This search looks for the pressure giving ZnO (P4_2/mnm) a band gap of 0.91 eV, with a tolerance of 0.01 eV. Each run is a PBE calculation in FLEUR MaX-R8.1. These runs used structures relaxed previously with PBEsol. The set-up allows 0, 1.5, 3, 4.5 and 6 GPa only, so any answer has to come from one of these.

At 0 GPa the calculation returns 0.82 eV. Value too low on the first run, at the limit of the range. With only one side left to try, 3 GPa is the obvious next step. It returns 0.86 eV.

Drawing a straight line through the last two points puts the target near 6.8 GPa. We run the nearest available setting, 6 GPa, and get 0.91 eV. This meets the target of 0.91 eV to within the tolerance, and the search ends.